A crystal with a target band gap from a set of crystals of space group R32

We screen 13 crystals of space group R32 for a band gap of 2.3 eV, within 0.2 eV, calculating one candidate after another with vdW-DF-cx in SIESTA. From earlier calculations, the candidates have the following formation energies.

\begin{tabular}{lr}
\hline
candidate & formation energy (eV/atom) \\
\hline
In5Sn & 0.00 \\
Sc2H3Br3 & -1.35 \\
LaYAl2S6 & -1.84 \\
Si5Sn & 0.40 \\
LuYO3 & -3.77 \\
AlInO3 & -2.37 \\
AlGaO3 & -2.59 \\
YAlO3 & -3.34 \\
LaYAl2Se6 & -1.37 \\
Au5Sn & -0.05 \\
YScO3 & -3.79 \\
YInO3 & -2.73 \\
LaYAl2O6 & -3.66 \\
\hline
\end{tabular}

Earlier results for crystals of space group R32 show that those with a higher formation energy mostly have a smaller band gap, which guides the choice. First, YScO3 is calculated: 4.4 eV. The result is too high. Next is LaYAl2S6, whose formation energy is higher (−1.84 eV/atom), giving 1.3 eV. A straight line through the last two points meets the target at a formation energy of about −2.47 eV/atom, so AlInO3 (−2.37 eV/atom) is next. It gives 2.2 eV. The result meets the target of 2.3 eV within tolerance, and the search ends with this crystal after three runs.